I searched for the strain along a shortest lattice vector under uniaxial stress at which the minimum direct gap of Mo2SeS3 (single layer) comes to 1.58 eV, with a tolerance of 0.01 eV, running PBE in VASP 6.6.1. Keep in mind that I can only compute at -1.5, -0.75, 0, +0.75 and +1.5 %.

I started at -0.75 % and got 1.64 eV.

This is above the target, but one run isn't enough to know where to go, so the second run was at +0.75 %, giving 1.58 eV.

That meets the target within the tolerance, after two runs.